Here is the question. At which biaxial strain in the (001) plane does the electronic permittivity of AlN (rock salt) reach 5.03, within 0.01? We answer it with AM05 calculations in VASP. Nothing between the listed points is computed. The available settings are -3.6, -2.4, -1.2 and 0 %.

We start at −2.4 %. The result is 5.07. The result is too high. We need a second point to see the trend. At −1.2 % we get 5.11. The last two runs define a straight line. That line reaches the target around −3.6 %. So we go to −3.6 %, which gives 5.03. That result falls inside the tolerance. The search ends here, with three runs in total.